**Adjustment of biaxial strain in the (100) plane to a target density in MnFe2Ni6Pt3 (Pmm2)**

Calculations with MACE-MPA-0, carried out in MACE 0.3.16, are used to find the biaxial strain in the (100) plane at which MnFe2Ni6Pt3 (Pmm2) has a density of 11.98 g/cm³, to within 0.02 g/cm³. At settings other than 0, +1.2, +2.4 and +3.6 %, no runs could be done.

The first run, at 0 %, gives 12.11 g/cm³. The current result is too high, and stretching a crystal usually lowers its density. This fixes the side on which the next setting is chosen. At +2.4 % the calculation gives 11.87 g/cm³.

A straight line through the last two runs reaches the target at about +1.3 %. The nearest available setting is +1.2 %, which gives 11.99 g/cm³. The deviation from the target is now within the tolerance, and the search is concluded.